Question: at which pressure does the mean nearest-neighbour distance of ThCr2Ge2 (I4/mmm) reach 2.575 Å, within 0.002 Å? Answered by calculations with PBEsol in the unnamed plane-wave code. The calculations can be done at 0, 2.5, 5 and 7.5 GPa and at no other settings.

Initial setting 0 GPa. Result: 2.608 Å. Value too high at this point. Because pressure usually brings the atoms closer together, the correction points toward 2.5 GPa. Run at 2.5 GPa: 2.591 Å. Straight-line estimate: 4.9 GPa. Next run at the nearest available setting, 5 GPa. Result 2.576 Å. That meets the target 2.575 Å within tolerance. Search stopped after three runs.